## Strain along [001] under uniaxial stress and the volume per atom of Ba2TiRuO6 (P4/mmm)

We seek the strain along [001] under uniaxial stress at which Ba2TiRuO6 (P4/mmm) has a volume per atom of 12.98 Å³, within 0.01 Å³. The answer comes from r2SCAN calculations in the unnamed plane-wave code. The calculations can be done at 0, +0.8, +1.6 and +2.4 % only.

First, a run at 0 %. It gives 12.81 Å³.

The current result is too low. Because stretching a crystal usually gives it more volume, the search turned to +1.6 %, which gave 12.92 Å³.

Drawing a straight line through the last two results gives about +2.47 %. The run at +2.4 %, the nearest setting, yields 12.98 Å³.

This is within the tolerance, and the search ends.